Task: among 12 crystals of space group Im-3m, find one whose transverse speed of sound is 2.50 km/s, within 0.08 km/s. Candidates are computed one after another. We use PBEsol in the unnamed plane-wave code.

From earlier calculations we have the following mean nearest-neighbour distances.

\begin{tabular}{lr}
\hline
candidate & mean nearest-neighbour distance (Å) \\
\hline
V3W5 & 2.666 \\
Y3ScCu4 & 2.922 \\
V7Rh & 2.559 \\
K3W4O12 & 2.068 \\
Al4RhRu3 & 2.576 \\
AlNi4Ge3 & 2.513 \\
K4Br3Cl & 3.368 \\
Th4As3P & 3.101 \\
Sc4Al3Ru & 2.859 \\
Ba4Zr3HfO12 & 2.258 \\
Al4Rh3Ru & 2.572 \\
HfV3Co4 & 2.538 \\
\hline
\end{tabular}

For crystals of space group Im-3m, mean nearest-neighbour distances and transverse speeds of sound mostly move in opposite directions in earlier results. So a larger mean nearest-neighbour distance points to a lower transverse speed of sound. The choice follows this rule.

1. First candidate: Ba4Zr3HfO12, with a transverse speed of sound of 3.83 km/s.
2. This is too high. So a crystal with a larger mean nearest-neighbour distance comes next. That is Sc4Al3Ru, with a mean nearest-neighbour distance of 2.859 Å. It gives 3.76 km/s.
3. The value is too high. We choose K4Br3Cl, whose mean nearest-neighbour distance is larger, at 3.368 Å. It returns 1.81 km/s.
4. A linear estimate asks for a mean nearest-neighbour distance of about 3.188 Å. Of the remaining crystals, Th4As3P is nearest, with 3.101 Å. This gives 2.11 km/s.
5. This is too low. So a crystal with a smaller mean nearest-neighbour distance comes next. That is Y3ScCu4, with a mean nearest-neighbour distance of 2.922 Å. It gives 2.47 km/s.

This crystal fits. The search is complete after five runs.